Using PBEsol in Quantum ESPRESSO 7.5, we searched for the strain along [111] under uniaxial stress at which BP (zinc blende) has a mean nearest-neighbour distance of 1.950 Å, within 0.001 Å. Only -1.5, -1, -0.5 and 0 % are available as settings for the runs.

A first calculation at 0 % yields 1.957 Å. The current result is too high. Because stretching a crystal usually moves its atoms apart, the search moved to -1 %, which gave 1.943 Å. A straight line through the last two runs reaches the target at about -0.50 %. The nearest available setting is -0.5 %, which gives 1.950 Å. The result is close enough to 1.950 Å, so no further runs were needed.